### Progress on finding the biaxial strain in the (001) plane that gives ZrHf3O8 (Amm2) the wanted volume per atom

Using PBE in VASP 6.6.1, we searched for the biaxial strain in the (001) plane that brings the volume per atom of ZrHf3O8 (Amm2) to 11.574 Å³, with a tolerance of 0.020 Å³. Only the settings -0.75, 0, +0.75 and +1.5 % were available for runs, and no values between them have been computed.

At 0 %, the first calculation returned 11.304 Å³. The value obtained so far was too low, and since stretching a crystal usually gives it more volume, the search moved to +1.5 %, which gave 11.581 Å³. The result matches the target of 11.574 Å³ within the tolerance, and with two runs made the search was finished.